For LiAlO2 (R-3m), the biaxial strain in the (11-20) plane is changed until the density comes to 3.336 g/cm³, within 0.007 g/cm³. Method: MACE-MPA-0. Program: MACE. Runs are available only at -0.8, 0, +0.8 and +1.6 %.

The search starts at +0.8 %. The result is 3.245 g/cm³. So far the value is too low. The search moves to 0 % because stretching a crystal usually lowers its density. Result: 3.289 g/cm³. By a straight line through the last two results, the target lies near -0.85 %. So the next run is at -0.8 %. It gives 3.333 g/cm³. This meets the target of 3.336 g/cm³. No further runs.